At what pressure does the volume per atom of CoPdO2 (R-3m) come to 9.993 Å³, within 0.030 Å³? Calculations with PBE in VASP provide the answer. I could run the calculations only at the following settings: 0, 3, 6 and 12 GPa.

The first run, at 0 GPa, gave 10.535 Å³.
It is known that pressure lowers the volume per atom. Because the current value was too high, this pointed to 6 GPa as the next setting, and the run there gave 10.238 Å³.
From a straight line through the previous two runs, I estimated about 10.9 GPa. The nearest setting available was 12 GPa, where the value came out as 9.982 Å³.
Since this value lies within the tolerance, no further runs were needed, and the search took three runs in total.